**Which of the crystals that contain oxygen has the wanted effective electron mass**

The question: which of 12 crystals that contain oxygen has an effective electron mass of 0.17 mₑ, within 0.04 mₑ? The effective electron mass is calculated with PBE+rVV10L in VASP 6.6.1, for one candidate at a time. Before these calculations, each crystal structure had been relaxed with PBEsol. Earlier calculations give the minimum direct gap of each candidate. They are listed below.

```
candidate          minimum direct gap (eV)
Y2TaNbO8 (C2)                         3.89
Lu2ScAlO6 (I4/m)                      3.62
NaAgI2O6 (Pc)                         2.15
NaCuI2O6 (Pc)                         1.19
NbAlO4 (Pmn2_1)                       2.49
Li2ZrTeO6 (R3)                        3.30
Cd2SiGeO6 (R-3)                       1.86
Ge2CO6 (C2)                           3.80
La2YScO6 (P4/mmm)                     1.87
Sr3ScNbO7 (I4mm)                      0.56
Li3PO4 (I4/mmm)                       3.42
SnO2 (rutile)                         0.92
```

Earlier results for crystals that contain oxygen show a pattern. Those with a larger minimum direct gap mostly have a larger effective electron mass. This guides our choice.

First up is Lu2ScAlO6, with a result of 0.92 mₑ. A smaller minimum direct gap should bring the value down. So we try NbAlO4, at 2.49 eV. The result is 1.26 mₑ. The result for NbAlO4 moved away from the target, against the rule of thumb. So the minimum direct gap is not all that counts. We carry on. A smaller minimum direct gap should bring the value down. So we try SnO2, at 0.92 eV. The result is 0.18 mₑ. This crystal meets the target of 0.17 mₑ. The search is complete.